Which of 9 crystals that contain oxygen has a Young's modulus of 184 GPa, within 6 GPa? To answer this, the Young's modulus is computed for each candidate in turn, with SevenNet-0+D3(BJ) in SevenNet 0.13.0.

The volume per atom of each candidate, known from earlier calculations, is listed in the following table.

| candidate | structure | volume per atom (Å³) |
|---|---|---|
| KTaO3 | R-3 | 15.3 |
| ScTaSiGeO8 | I-4m2 | 10.9 |
| MgAlInO4 | Imma | 11.3 |
| Mg2SiGeO6 | R3 | 9.4 |
| AlInCu2O4 | Imm2 | 12.0 |
| MgCdGe2O6 | R3 | 10.7 |
| InAsO4 | P3_121 | 15.0 |
| MgZnCdO3 | Cm | 13.4 |
| LaY2ScO6 | R3 | 14.6 |

The choice was guided by a trend found in earlier results for crystals that contain oxygen: where the volume per atom is larger, the Young's modulus is mostly lower. The first calculation, for Mg2SiGeO6, yields a Young's modulus of 253 GPa. This result is too high, so a crystal with a larger volume per atom is taken next: MgAlInO4, with 11.3 Å³. It gives 173 GPa. The straight line through the two latest results indicates a volume per atom of about 11.0 Å³. Among those left, ScTaSiGeO8, at 10.9 Å³, is nearest. It yields 230 GPa. Within the set of candidates, the search produced no match. According to the results and the rule governing the search, a volume per atom between 10.9 Å³ and 11.3 Å³ would be required. No untried candidate has a value in this interval. The result closest to it was 173 GPa, for MgAlInO4.